At what strain along [010] under uniaxial stress does the mean nearest-neighbour distance of Al3InN4 (Cm) reach 1.934 Å, within 0.001 Å? Calculations with PET-OMat-S in UPET answer this. The choice of setting is limited to -1.5, -0.75, 0, +0.75 and +1.5 %.

Starting at 0 % gives a value of 1.932 Å. A value that is too low calls for a change of setting. It is known that stretching a crystal usually moves its atoms apart. This points to +0.75 %. With +0.75 %, the value is 1.935 Å. The search ends here, after two runs. The result is within the tolerance.